Finding a wanted electron affinity among films with (010) faces

In this section I look among 13 films with (010) faces for one whose electron affinity is 3.08 eV, to within 0.09 eV. Each candidate was calculated in turn with LDA, using SIESTA. I did not relax the structures with the method used for the properties but beforehand, with r2SCAN.

I begin with the band gap of the candidates, known from earlier calculations and given in the table below.

| candidate | crystal structure | film | band gap (eV) |
|---|---|---|---|
| Mg2Zn2CdTe5(010) | Imm2 | 8.9 Å | 1.966 |
| Si5Sn(010) | Imm2 | 11.9 Å, H-capped | 0.554 |
| Zn2SiO4(010) | Pbam | 4.7 Å | 1.958 |
| Ca2Ge(010) | Pnma | 9.6 Å | 0.287 |
| Mg2TaN3(010) | C2/m | 13.9 Å | 0.254 |
| CuAsS(010) | Pnma | 5.6 Å | 0.938 |
| Ag2SO4(010) | Fddd | 11.3 Å | 1.221 |
| ScAlN2(010) | Pna2_1 | 10.3 Å | 2.704 |
| HfGeN2O(010) | Cc | 12.3 Å | 1.960 |
| MgSc2GeO6(010) | P2_1/c | 10.6 Å | 3.041 |
| CaC2(010) | C2/c | 4.1 Å | 3.249 |
| ZnCdSeS(010) | Pmc2_1 | 7.0 Å | 1.854 |
| CaCd2C3N6(010) | C2/m | 16.0 Å | 2.526 |

In earlier results for films with (010) faces, the band gap and the electron affinity have mostly moved in opposite directions, a larger band gap going with a smaller electron affinity. I follow this trend in picking the next candidate.

The search starts with ScAlN2(010). Its electron affinity is 2.01 eV. Too low. The next choice is therefore Ag2SO4(010), with a smaller band gap of 1.221 eV. Its result is 5.11 eV. A straight line through the last two results puts the target at a band gap of about 2.192 eV. Of the remaining candidates, Mg2Zn2CdTe5(010) comes nearest, at 1.966 eV, and it gives 3.68 eV. From the last two results, a linear estimate gives a band gap of about 2.279 eV for the target. The candidate left with the closest band gap is CaCd2C3N6(010) (2.526 eV), and it gives 3.05 eV. With this, I have found the crystal sought. The search took four runs.